Sought: the biaxial strain in the (0001) plane at which the volume per atom of Si7Sn3 (R3m) reaches 23.619 Å³, within 0.060 Å³. This is answered by calculations with r2SCAN+rVV10 in the unnamed plane-wave code. Only the settings -2.4, -1.6, -0.8 and 0 % can be used for runs.

At 0 %, the first result is 24.077 Å³.

So far the result is too high. It is known that stretching a crystal usually gives it more volume. The next setting was therefore -1.6 %, which gave 23.480 Å³.

The results at -1.6 % and 0 % bracket the target. At -0.8 %, in between, 23.777 Å³ is obtained.

A target of 23.619 Å³ falls between the results of the adjacent settings -1.6 % and -0.8 %. Both miss the tolerance. The best available is -1.6 %, at 23.480 Å³. The target is reached at about -1.23 % on a straight line between the two results.

All runs described above are listed below in the order in which they were made.

```
strain (%),volume per atom (Å³)
0,24.077
-1.6,23.480
-0.8,23.777
```